SiO2 (rutile): adjusting biaxial strain in the (001) plane to reach a wanted volume per atom

To see at which biaxial strain in the (001) plane SiO2 (rutile) attains a volume per atom of 7.721 Å³, within 0.030 Å³, we run a sequence of calculations with PBE+D3(BJ) in Quantum ESPRESSO. The calculations are limited to a fixed set of settings, namely -1.5, 0, +1.5 and +3 %, and no values in between are available.

At 0 %, the starting point, the result is 7.903 Å³.

The value so far is too high. Since stretching a crystal usually gives it more volume, the next setting should lie on the side this indicates, and so we take −1.5 %, which gives 7.730 Å³. The result is close enough to the target of 7.721 Å³, and no further runs are needed.